This search looked for the share of Mg replaced by Ti that gave MgB2 (P6/mmm) a shear modulus of 180.87 GPa, within 6.00 GPa. The shear modulus was calculated with PET-OMAD-S, using UPET 0.3.1. Because runs were possible at 0, 25, 50, 75 and 100 % only, the search was restricted to this set of settings.

The search began at 75 %, with a result of 218.56 GPa. The value was above the target. Since one run could not show the direction, a second run was made at 100 %, which gave 248.36 GPa.

A straight line through the last two runs reached the target at about 43 %. The nearest available setting was 50 %, which gave 184.48 GPa. The result was within the tolerance, and the search ended here after three runs.